Here we go through 13 crystals with the wurtzite structure, calculating the estimated Vickers hardness of one at a time with LDA in CP2K 2026.2, until one reaches 9.3 GPa within 0.8 GPa. The table below lists the bulk modulus of each candidate, taken from earlier calculations.

\begin{tabular}{lr}
\hline
candidate & bulk modulus (GPa) \\
\hline
AlSb & 56 \\
GaN & 199 \\
SiC & 229 \\
AlAs & 74 \\
GaP & 90 \\
InP & 71 \\
InN & 144 \\
AlN & 203 \\
AlP & 89 \\
GeC & 198 \\
InSb & 46 \\
GeSn & 56 \\
SiGe & 86 \\
\hline
\end{tabular}

In earlier results for crystals with the wurtzite structure, a higher bulk modulus usually came with a higher estimated Vickers hardness. The search makes use of this. The search begins with GaP. Its calculated estimated Vickers hardness is 8.4 GPa. The result is below the target. Next is InN, with a higher bulk modulus of 144 GPa, which gives 8.5 GPa. This is the crystal we were after, which ends the search after two runs.